Which biaxial strain in the plane normal to [001] gives Cd2SnO4 (Pbam) a volume per atom of 12.1 Å³, within 0.1 Å³? Each run is a PBEsol calculation in the unnamed plane-wave code. The available settings are -3.47, 0, +0.44 and +0.68 %, and no runs can be made at other values.

Initial setting +0.68 % gives 12.8 Å³. The value so far is too high. Since stretching a crystal usually gives it more volume, the next setting is +0.44 %, which gives 12.7 Å³. The last two points put the target near -1.00 % on a straight line. Run at 0 %, the nearest available, gives 12.6 Å³. From a linear estimate, the target lies at about -2.20 %. Running the nearest setting, -3.47 %: 12.1 Å³. This is within the tolerance, so the search ends.